This entry tracks a search over strain along [010] under uniaxial stress for BaSrHfSnO6 (Pmmm). The target is a volume per atom of 13.892 Å³ within 0.010 Å³, and each run uses r2SCAN in the unnamed plane-wave code. Available settings for the runs: -1.6, -0.8, 0, +0.8 and +1.6 %, and no others.

At 0 %, the first calculation returns 13.995 Å³. Result too high at this point. It is known that stretching a crystal usually gives it more volume. Following that, -1.6 % was tried and gave 13.885 Å³. This meets the tolerance. Search finished. By interpolation, the setting for exactly 13.892 Å³ is about -1.498 %.